Which of 11 crystals that contain oxygen attains a shear modulus of 104.47 GPa, within a tolerance of 3.00 GPa? Candidates are calculated in turn, at the r2SCAN level in the unnamed plane-wave code.

The table below lists the volume per atom of each candidate, taken from calculations carried out previously.

```json
[
  {"candidate": "Hf3TiO8", "structure": "Immm", "volume per atom (Å³)": 12.02},
  {"candidate": "YCd4PO4", "structure": "P4/mmm", "volume per atom (Å³)": 16.43},
  {"candidate": "Ca3MgO4", "structure": "P4/mmm", "volume per atom (Å³)": 12.83},
  {"candidate": "TiSi2SnO8", "structure": "Cmmm", "volume per atom (Å³)": 9.46},
  {"candidate": "GaCuO2", "structure": "P6_3/mmc", "volume per atom (Å³)": 10.89},
  {"candidate": "YNbO4", "structure": "P2_1", "volume per atom (Å³)": 11.99},
  {"candidate": "Ba2Fe2H2Se2O", "structure": "I4/mmm", "volume per atom (Å³)": 18.95},
  {"candidate": "ZrSiO4", "structure": "F-43m", "volume per atom (Å³)": 23.33},
  {"candidate": "ZrO2", "structure": "P2_1/c", "volume per atom (Å³)": 11.80},
  {"candidate": "MgCr2O4", "structure": "I4_1/amd", "volume per atom (Å³)": 10.33},
  {"candidate": "AlInO3", "structure": "cubic perovskite", "volume per atom (Å³)": 9.85}
]
```

Among crystals that contain oxygen, a larger volume per atom has generally gone together with a lower shear modulus in earlier results. The search makes use of this.

For YNbO4, the first crystal calculated, the shear modulus is 78.03 GPa. As the result falls short of the target, the next candidate should have a smaller volume per atom. TiSi2SnO8, with 9.46 Å³, yields 150.07 GPa. A linear estimate places the target at a volume per atom of about 11.06 Å³, and the remaining candidate nearest to it is GaCuO2, whose volume per atom is 10.89 Å³. Its result is 66.47 GPa. The two most recent results, taken as lying on a straight line, indicate a volume per atom of approximately 10.24 Å³. MgCr2O4, with 10.33 Å³, is closest to this and yields 75.48 GPa. Being too low, the result points towards a smaller volume per atom. The choice falls on AlInO3 (9.85 Å³), which gives 102.48 GPa. This is the crystal that was looked for, and no further candidates need be examined.